## Setting the share of Al replaced by In to obtain a given Poisson's ratio for Zn2Al3GaO8 (R-3m)

To find where the Poisson's ratio of Zn2Al3GaO8 (R-3m) equals 0.321 within 0.001, we vary the share of Al replaced by In and calculate each setting with MACE-MPA-0+D3(BJ) in MACE. We compute this quantity only at 0, 33.3, 66.7 and 100 %.

The search begins at 66.7 %, which yields 0.312. Being too low, this result needs a second run to indicate the direction. At 0 %, we obtain 0.295. Going to the other side, to 100 %, gives 0.321, as the previous step moved the wrong way. With this value inside the tolerance around the target of 0.321, the search concludes.